Finding the share of As replaced by Sb at which AlInAsP (Pmm2) reaches a given lattice parameter c

The task is to determine at which share of As replaced by Sb the lattice parameter c of AlInAsP (Pmm2) comes to 5.859 Å within 0.007 Å. Each run is an r2SCAN calculation in the unnamed code. Only the settings 0, 33.3, 66.7 and 100 % are open to calculation, so the search proceeds over this list alone.

At 100 %, the starting point, the result is 5.886 Å. The first run sat at the very edge of the available settings, and its value came out too high. That leaves only one direction in which to move, so the next run uses 33.3 %. The result is 5.799 Å. A linear estimate from the last two points puts the target at roughly 79 %, so the next run is at 66.7 %, the nearest setting we can use. It yields 5.860 Å. This meets the target: at 66.7 % the value is 5.860 Å, after three runs in all.